**Identification of a crystal with a given maximum zone-centre phonon frequency without LO shift among crystals of space group R3m**

It was to be determined which of 16 crystals of space group R3m has a maximum zone-centre phonon frequency without LO shift of 631.41 cm⁻¹ within 20.00 cm⁻¹. Candidates were calculated one after the other using UPET at the PET-MAD-S 1.6 level.

From earlier calculations, the following values of volume per atom are available for the candidates.

\begin{tabular}{lr}
\hline
candidate & volume per atom (Å³) \\
\hline
Hf4SeS7 & 23.47 \\
Si6GeSn & 22.09 \\
AlIn3Sb2As2 & 30.06 \\
GaIn6Sb7 & 34.13 \\
AlBSbN & 15.08 \\
Sr2CdPt & 36.39 \\
Al2PN & 14.89 \\
Ti5W3C4 & 12.74 \\
Mg5TeS4 & 24.60 \\
In2SbAs & 31.59 \\
NaLiBrCl & 21.30 \\
In4AsP2N & 23.59 \\
Tl3SbTe3 & 37.24 \\
Ge9C & 20.66 \\
AlIn3Sb3As & 31.75 \\
Hf4Te3SeS4 & 27.03 \\
\hline
\end{tabular}

Among crystals of space group R3m, a larger volume per atom has mostly been found together with a lower maximum zone-centre phonon frequency without LO shift in earlier results. The choice of the next candidate is guided by this.

A first calculation for NaLiBrCl gave 310.65 cm⁻¹. A result below the target was obtained, so Al2PN was selected, having a smaller volume per atom of 14.89 Å³. The calculation gave 675.74 cm⁻¹. A linear estimate from the last two results placed the target at a volume per atom of about 15.67 Å³. The nearest candidate left was AlBSbN (15.08 Å³), which gave 846.35 cm⁻¹. Against expectation, the value for AlBSbN lies further from the target. Evidently the volume per atom does not determine the outcome alone. The search was continued. Since the last result was too high, a candidate with a larger volume per atom was taken. For Ge9C (20.66 Å³), 633.74 cm⁻¹ was obtained. This crystal meets the tolerance and is recorded as the result of the search, which required four runs.